Selecting among point defects in crystals that contain cadmium by maximum gap near the Fermi level

Among 8 point defects in crystals that contain cadmium, one is to be found whose maximum gap near the Fermi level equals 3.0 eV within a tolerance of 0.1 eV. The candidates are calculated one after another, with AM05 in SIESTA.

Earlier calculations provide the change in volume per atom for every candidate, as given in the following table.

<table>
<tr><th>candidate</th><th>crystal structure</th><th>defect</th><th>change in volume (%)</th></tr>
<tr><td>CdAs2</td><td>I4_122</td><td>6.25% Bi</td><td>1.77</td></tr>
<tr><td>CsCdF3</td><td>R-3m</td><td>Ca-doped, +3% biaxial strain in the (111) plane, cell of 40 atoms</td><td>−1.53</td></tr>
<tr><td>ZnCd5Se6</td><td>R3</td><td>In-doped, cell of 24 atoms</td><td>1.55</td></tr>
<tr><td>CdS</td><td>I-4m2</td><td>Li-doped, +2% biaxial strain in the (001) plane, cell of 32 atoms</td><td>−1.26</td></tr>
<tr><td>MgZn2CdO4</td><td>Pmm2</td><td>In-doped, −3% biaxial strain in the (100) plane, cell of 32 atoms</td><td>0.60</td></tr>
<tr><td>ZnCd2Te3</td><td>P3m1</td><td>In-doped, cell of 24 atoms</td><td>3.27</td></tr>
<tr><td>Li2ZnCdP2</td><td>R3m</td><td>Al-doped, +2% biaxial strain in the (0001) plane, cell of 24 atoms</td><td>0.07</td></tr>
<tr><td>Sr3CdF8</td><td>Pm-3m</td><td>Ca-doped, cell of 48 atoms</td><td>0.20</td></tr>
</table>

Earlier results for point defects in crystals that contain cadmium show a tendency for a larger change in volume per atom to go with a smaller maximum gap near the Fermi level, and this tendency guides the search.

Al-doped Li2ZnCdP2 is calculated first. The result is 1.0 eV. A value below the target calls for a crystal with a smaller change in volume per atom. The choice falls on Ca-doped CsCdF3 (−1.53 %), which yields 3.0 eV. The search is concluded here, as this crystal gives the required value.